The search covers 8 crystals of two elements for a Debye temperature of 304.8 K ± 5.0 K. Each candidate is calculated separately with SevenNet-0 in SevenNet. Earlier calculations give the mean nearest-neighbour distance for each candidate:

| candidate | structure | mean nearest-neighbour distance (Å) |
|---|---|---|
| CoCu | NiAs type | 2.4927 |
| NiS | rock salt | 2.3699 |
| Ni4N | R-3m | 2.1440 |
| CoCu | P2/m | 2.4754 |
| ThRh3 | Cu3Au type | 2.9273 |
| NaN3 | R-3m | 1.5253 |
| HfO2 | P2_1/c | 2.0852 |
| FePd | WC type | 2.6626 |

Earlier results for crystals of two elements show that those with a larger mean nearest-neighbour distance mostly have a lower Debye temperature. This guides the choice of the next candidate. HfO2 is calculated first and gives 439.6 K. FePd follows, chosen for its larger mean nearest-neighbour distance of 2.6626 Å. Result: 302.4 K. This is close enough to 304.8 K. The crystal sought has been found after two runs.